**Controlling the band gap of Rb2S (antifluorite) by biaxial strain in the (001) plane**

For Rb2S (antifluorite), we seek the biaxial strain in the (001) plane at which the band gap comes to 2.356 eV within 0.005 eV, using MS2 calculations in GPAW 26.7.0. Calculations are available only at -1.6, -0.8, 0, +0.8 and +1.6 %, so the answer must be chosen from these settings.

The search begins at 0 % with a value of 2.422 eV. The result lies above the target, but one run cannot tell which way the setting should move. A run at -1.6 % gives 2.455 eV. With the previous step leading away from the target, a run on the opposite side at +0.8 % gives 2.390 eV. A straight line through the two latest results gives about +2.06 % for the target. The nearest available setting, +1.6 %, yields 2.359 eV. The result is within the tolerance, which ends the search after four runs.